The distance to the site's neighbours of SiGe (C2/m) depends on the share of Ge replaced by Sb, and PBEsol runs in GPAW 26.7.0 are used to find where it reaches 2.5933 Å, within 0.0006 Å. The set of permitted settings is limited to 0, 5.56, 8.33 and 16.67 %.

A first calculation at 16.67 % gives 2.6009 Å.

With the first run at an end of the range and its value too high, only one direction is left to explore. The workflow continues with 8.33 %: 2.5937 Å. The result matches the target 2.5933 Å within the tolerance, so no further runs are needed.